# Search over biaxial strain in its plane for a chosen minimum optical phonon frequency of AlCl3 (single layer)

Aim of these runs: find the biaxial strain in its plane at which the minimum optical phonon frequency of AlCl3 (single layer) comes to 108.39 cm⁻¹ within 0.40 cm⁻¹. Method: PBEsol, program: SIESTA. The settings available to me are 0, +1, +2 and +3 %, and no others.

Run 1, at 0 %, gives 110.74 cm⁻¹. The first run already sat at an end of the available settings and gave a value that is too high. Only one direction is left to try. I took +2 %, which gives 105.56 cm⁻¹. Taking the last two points as a straight line puts the target at roughly +0.9 %, so I go to +1 %, the nearest setting. It gives 108.29 cm⁻¹. That is within the tolerance, so I stop here after three runs.